Goal: find the thickness of a film with (110) faces at which the band gap of K2PtCl6 (Fm-3m) equals 1.78 eV to within 0.02 eV. Method: PBEsol calculations in Quantum ESPRESSO. For this question, the set of allowed settings is fixed: 3.4, 6.9, 10.3 and 13.7 Å.

Run 1 is at 3.4 Å and gives 2.26 eV.

The result of the first run, made at the edge of the range of settings, was above the target. This leaves settings on one side only. Of these, 10.3 Å is run next, with the result 1.77 eV.

The result meets the target of 1.78 eV within the tolerance. The search stops here.